The question was which biaxial strain in the (001) plane gave Al2Os (I4/mmm) a band gap of 0.376 eV, within 0.009 eV. It was answered with calculations using PBE in CP2K. The set of settings at which runs could be made was restricted to -1.6, -0.8, 0, +0.8 and +1.6 %.

The first run, at −1.6 %, gave 0.409 eV. A value that was too high came from the first run, which had used the setting at the end of the range. The search therefore continued with −0.8 % on the only side left, and this run gave 0.375 eV. The tolerance was met at this point, and the search ended. The runs, interpolated, gave about −0.824 % as the setting for exactly 0.376 eV.